## Which of the crystals that contain scandium reaches a wanted effective hole mass

The question is which of 9 crystals that contain scandium reaches an effective hole mass of 3.68 mₑ, within 0.07 mₑ. I compute the candidates one by one with LAK in VASP. All structures come from an earlier relaxation with PBEsol.

Earlier calculations provide the minimum direct gap for each candidate, as follows.

```
candidate          minimum direct gap (eV)
Y2ScGaN4 (C2/m)                        2.0
Y6ScGaN8 (P2/m)                        0.9
Sc2Al3In3O12 (R3)                      4.1
YSc5N6 (P2/m)                          0.5
YSc2AlN4 (Pm)                          2.6
Sc5Al2N7 (C2/m)                        2.0
ScAuO2 (P6_3/mmc)                      2.5
Sc3AlN4 (I4/mmm)                       1.0
KScTi2O6 (Pmm2)                        3.8
```

In earlier results for crystals that contain scandium, the effective hole mass mostly rises with the minimum direct gap, so a larger minimum direct gap points to a larger effective hole mass. I picked candidates on that basis.

The first candidate is ScAuO2, with an effective hole mass of 0.63 mₑ. That is too low, so I take a crystal with a larger minimum direct gap next: Sc2Al3In3O12, with 4.1 eV. It gives 3.64 mₑ. So this crystal is the one I was looking for, found after two runs.